Searching among crystals that contain zinc for a chosen band gap

Our question is which of 10 crystals that contain zinc has a band gap of 0.70 eV, allowing a tolerance of 0.07 eV. We calculate the band gap with LDA in GPAW 26.7.0, one candidate after another. Before these calculations, the crystal structures had already been relaxed with a different method, PBEsol.

To guide the search, we use the mean atomic mass, which is already known for every candidate and is listed in the following table.

| candidate | structure | mean atomic mass (u) |
|---|---|---|
| ZnSe | P6_3mc | 72.2 |
| MnZnTe2 | P-6m2 | 93.9 |
| ZnCu | CsCl type | 64.5 |
| ZnHg3Te4 | P-43m | 147.2 |
| ZnSnN2 | Pna2_1 | 53.0 |
| MgZn2CdO4 | Amm2 | 41.4 |
| ZnPbTe2 | R-3m | 131.9 |
| ZnWSe4 | P2/c | 94.2 |
| MgZn2SeS2 | Imm2 | 49.7 |
| ZnAlInO4 | Imma | 38.7 |

We can let earlier results guide the search. Among crystals that contain zinc, those with a higher mean atomic mass have mostly shown a smaller band gap.

A first calculation for MnZnTe2 gives 0.00 eV. This is too low, so we next try a crystal with a lower mean atomic mass: ZnCu, whose mean atomic mass is 64.5 u. It gives 0.00 eV. To bring the value up toward the target, we pick a crystal with a lower mean atomic mass, namely MgZn2CdO4 with 41.4 u. It yields 0.66 eV. So this is the crystal we were looking for, with a result close enough to 0.70 eV. The search took three runs.